The target is a band gap of 0.94 eV, within 0.04 eV, among 10 crystals of space group I2_12_12_1. Calculations with PBEsol in VASP were done for one candidate at a time. Earlier calculations give the mean nearest-neighbour distance for every candidate, as shown in the following table.

\begin{tabular}{lr}
\hline
candidate & mean nearest-neighbour distance (Å) \\
\hline
CdPbAsP & 2.5932 \\
ZnPbSbAs & 2.5740 \\
MgSiAsP & 2.3561 \\
CaSiAsP & 2.4252 \\
AlGaSbAs & 2.5133 \\
LiGaSeS & 2.3518 \\
In4As3P & 2.5958 \\
SiGe & 2.3798 \\
AlCuBrN & 2.0170 \\
ZnCdSeS & 2.4153 \\
\hline
\end{tabular}

Among crystals of space group I2_12_12_1, previous results show that the band gap is mostly smaller where the mean nearest-neighbour distance is larger, so the choice was guided by the mean nearest-neighbour distance.

The first candidate is CdPbAsP, and its band gap comes out as 0.00 eV.

The value is below the target, so the next candidate has a smaller mean nearest-neighbour distance. This is SiGe (2.3798 Å), which gives 0.33 eV.

Since the result is too low, I moved to LiGaSeS, whose mean nearest-neighbour distance is smaller at 2.3518 Å, and this gives 2.55 eV.

Since the result is too high, I moved to MgSiAsP, whose mean nearest-neighbour distance is larger at 2.3561 Å, and this gives 1.08 eV.

The search therefore ended without a match. On the basis of the results so far and the rule guiding the search, the crystal being sought should have a mean nearest-neighbour distance between 2.3561 Å and 2.3798 Å, yet none of the untried candidates falls within that range. The closest result was that of MgSiAsP, at 1.08 eV.